# Search among crystals of space group P-6 for a given Debye temperature

The task is to find which of 14 crystals of space group P-6 has a Debye temperature of 214.87 K, within 10.00 K. The Debye temperature is calculated for one candidate at a time with MACE-MPA-0 in MACE.

The volume per atom of each candidate is known from earlier calculations and is listed below.

| candidate | volume per atom (Å³) |
|---|---|
| Pd6SiGeSn | 15.89 |
| Pd3Pt3Si2Ge | 15.05 |
| Hf3Ge3N8 | 14.80 |
| Zr6AlGaCo | 19.89 |
| Y6FeCu3 | 23.76 |
| Nb5VN6 | 11.22 |
| Hf3Rh3Si2Ge | 16.14 |
| TaNbN2 | 11.47 |
| Y3Al3NiPd2 | 19.81 |
| TiTaWN3 | 10.65 |
| La2Br3Cl3 | 29.50 |
| TaNb5N6 | 11.50 |
| Pd4SiGe | 14.99 |
| Mn3Fe3SbP2 | 12.46 |

Among crystals of space group P-6, a larger volume per atom has in earlier results mostly gone with a lower Debye temperature, and the selection is made accordingly.

Starting with La2Br3Cl3, the result was 202.51 K.

Too low. Following the rule of thumb, Zr6AlGaCo was chosen next for its smaller volume per atom of 19.89 Å³, and it gave 324.61 K.

Too high. Following the rule of thumb, Y6FeCu3 was chosen next for its larger volume per atom of 23.76 Å³, and it gave 216.78 K.

This identifies the crystal in question, and no further candidates were examined.